The aim is to find, among 10 films that contain chlorine, a crystal with an ionisation energy of 5.260 eV, accepted within 0.090 eV. Each candidate is calculated separately with LDA, using GPAW. The calculations start from structures that were relaxed earlier with PBEsol. Previous calculations have determined the band gap of each candidate. These values are collected in the table below.

| candidate | crystal structure | film | band gap (eV) |
|---|---|---|---|
| Li4BrCl3(010) | C2/m | 9.1 Å | 4.6 |
| Na4H2BrCl(11-20) | – | 7 Å, Br at the surface | 3.2 |
| Na4H2ClF(11-20) | – | 7 Å, F at the surface | 2.9 |
| ZnCl2(100) | Pna2_1 | 12.8 Å | 3.0 |
| CdBiS2Cl(001) | Pnma | 18.8 Å | 0.9 |
| K3S2Cl3O7(010) | – | 8 Å, S at the surface | 3.3 |
| AgCl(001) | rock salt | 10.9 Å | 0.8 |
| Ba2Ca3Cl10(001) | – | 10 Å, Ba at the surface | 4.1 |
| CaCl2(001) | – | 10 Å, Ca at the surface | 4.9 |
| Mg2AsCl(11-20) | R3m | 10.9 Å | 0.7 |

Previous results for films that contain chlorine point to a common trend, in which candidates with a larger band gap mostly have a higher ionisation energy. This trend is used to pick the next candidate.

The first crystal to be calculated is ZnCl2(100), and the result is 7.323 eV. Since the value is too high, a candidate with a smaller band gap is chosen next. This is Mg2AsCl(11-20), whose band gap is 0.7 eV, and its result is 4.726 eV. The last two results, joined by a straight line, meet the target at a band gap of about 1.2 eV. Of the remaining crystals, CdBiS2Cl(001) (0.9 eV) is closest. It gives 5.277 eV. This value matches 5.260 eV within the tolerance, so this crystal is the one that was looked for.